**Search among crystals that contain scandium for a target effective electron mass**

Among 15 crystals that contain scandium, a crystal with an effective electron mass of 0.82 mₑ, within 0.07 mₑ, is sought. Each effective electron mass comes from a PBE calculation in VASP, done one candidate after another.

Each candidate's band gap, known from earlier calculations, is given in the following table.

| candidate | band gap (eV) |
|---|---|
| ScBO3 (R-3c) | 4.135 |
| LuScAl2O6 (Pmma) | 3.727 |
| Y2ScBN4 (Cm) | 1.599 |
| ScInN2 (Pna2_1) | 1.957 |
| ScTiTaO6 (P4_2nm) | 2.290 |
| RbScSiO4 (P6_3) | 4.282 |
| La3ScO6 (R3) | 4.032 |
| ScAlBr6 (R-3) | 2.056 |
| YScAl2O6 (P2_1/c) | 3.308 |
| LuScIn2N4 (Cm) | 1.103 |
| Sc8AlInN10 (P-1) | 0.506 |
| ScInCdSe4 (P222) | 1.077 |
| ScAl2InO6 (P-3m1) | 2.787 |
| LuScAl2O6 (R32) | 4.036 |
| Sc2Ga3InN6 (Amm2) | 0.594 |

The choice is guided by earlier results for crystals that contain scandium: those with a larger band gap mostly have a larger effective electron mass.

YScAl2O6 is the first candidate. Its effective electron mass is 0.51 mₑ. Too low. Next comes La3ScO6, whose band gap is larger at 4.032 eV, and it gives 0.83 mₑ. Here the result falls within the tolerance, identifying this crystal as the one looked for.